I ask at which strain along [110] under uniaxial stress the density of InSb (zinc blende) reaches 5.64 g/cm³, within 0.01 g/cm³, and answer this with HISS+SOC calculations in the unnamed code. Only the settings 0, +1.2, +2.4 and +3.6 % could be computed, so the answer has to be chosen from among them.

The initial run at 0 % gives a value of 5.72 g/cm³.
At this point my result was too high. It is known that stretching a crystal usually lowers its density, so the next setting I chose was +2.4 %, and it yielded 5.66 g/cm³.
Following a straight line through the last two runs, the target should lie near +3.2 %. The nearest available setting, +3.6 %, gives 5.64 g/cm³.
This is close enough to 5.64 g/cm³ to meet the tolerance, and I stopped there.